Runs with PBE in Quantum ESPRESSO were used to locate the biaxial strain in the (001) plane at which the minimum direct gap of AlGa2As2P (Imm2) equals 1.111 eV to within 0.005 eV. Only -1, -0.5, 0, +0.5 and +1 % are available as settings for the runs.

At 0 %, the first calculation gives 1.068 eV.
That is too low, and one run does not show which way to go, so the second run is at -0.5 %. It gives 1.091 eV.
A linear estimate from the last two points puts the target near -0.93 %. The closest setting that can be run is -1 %, and it gives 1.112 eV.
That meets the target within the tolerance, and the search ends there.

The runs from the description above, listed in the order they were done:

```
strain (%)  minimum direct gap (eV)
0                             1.068
-0.5                          1.091
-1                            1.112
```